The task is to find the thickness of a hydrogen-capped film with (11-20) faces at which Si3Ge (P3m1) has a minimum direct gap of 2.1 eV, within 0.1 eV, using PBE calculations in Quantum ESPRESSO 7.5. Not every setting is open to calculation. Runs can be carried out at 3.9, 7.8, 11.7 and 15.6 Å only.

To begin with, a calculation at 15.6 Å yields 1.2 eV.

A shortfall at the very edge of the range tells us where not to look. The search therefore continues on the one remaining side with 7.8 Å, which returns 2.1 eV. That is within the tolerance, so the search ends after two runs.